# Matching a desired minimum direct gap within crystals that contain silicon

Calculations with r2SCAN in GPAW were performed for one candidate at a time, in order to identify among 10 crystals that contain silicon one whose minimum direct gap is 1.5 eV, within 0.2 eV.

The mean atomic mass of each candidate is already known and is listed below.

```
candidate         mean atomic mass (u)
Si4Ge6SnPb (Pm)                   72.8
HfSi2PbO8 (Imm2)                  47.5
SiC (P-6m2)                       20.0
Si2PbN4 (P2_1/m)                  45.6
Ca2LaSiP (P4mm)                   55.6
Si8Ge7C (C2)                      46.6
CaSiO3 (R-3c)                     23.2
SiGe2 (Cmcm)                      57.8
CsAlSiO4 (P6_3)                   36.0
MgSiO3 (R3c)                      20.1
```

For crystals that contain silicon, earlier results indicate that the minimum direct gap is mostly smaller where the mean atomic mass is higher. This was taken into account when the candidates were chosen.

The search was begun with CaSiO3, for which 4.5 eV was obtained.

This result is too high, so a candidate with a higher mean atomic mass was taken next: Si2PbN4, with a mean atomic mass of 45.6 u. It gave 1.4 eV.

With this, the sought crystal was found after two runs in total.